Among 14 crystals of space group Pm, I look for one whose minimum direct gap is 1.40 eV within 0.20 eV. Each candidate gets its own r2SCAN calculation in the unnamed code. The table gives the formation energy of each candidate, taken from earlier calculations.

```
candidate,formation energy (eV/atom)
GeSn5N8,0.18
Mg2ZnCdS4,-1.28
HfSi2Ge3N8,-0.71
Ca4ClF7,-3.95
Zr2HfSiO8,-3.38
Al2In2SbAs3,-0.42
TaNbAs2O10,-1.88
Zr2As3PS12,-0.64
ZrSi2Ge3N8,-0.69
Zr2As3S12N,-0.44
HfSiSn2O8,-2.49
Al3SbAs2,-0.48
AlGa2SbAs2,-0.40
Ba4ClF7,-3.94
```

In earlier results for crystals of space group Pm, the minimum direct gap mostly went down when the formation energy went up. This guides the search. The first candidate is Ca4ClF7, with a minimum direct gap of 6.65 eV. Too high, so I move to a higher formation energy and pick AlGa2SbAs2 (-0.40 eV/atom). The result is 0.63 eV. Linear estimate from the last two runs: a formation energy of about -0.85 eV/atom. Of those left, HfSi2Ge3N8 (-0.71 eV/atom) is nearest and gives 2.96 eV. A straight line through the last two results puts the target at a formation energy of about -0.50 eV/atom. Of the candidates left, Al3SbAs2 comes nearest, with -0.48 eV/atom, and it gives 1.26 eV. This is the crystal I was looking for, so the search ends here.